Using the unnamed code at the rVV10 level, we search for the share of Hg replaced by Bi at which HgO (Pnma) attains a lattice parameter a of 6.9111 Å, to within 0.0300 Å. The search is restricted to the discrete settings 0, 6.25, 12.5 and 25 %.

The first calculation, at 0 %, gives 6.7673 Å. The starting setting lay at the end of the available range and produced a value that was too low. Only settings on one side are thus admissible, and 6.25 %, tested next, gives 6.9189 Å. Agreement with 6.9111 Å is thus achieved within the tolerance, concluding the search after two runs. The interpolated setting for exactly 6.9111 Å is approximately 5.93 %.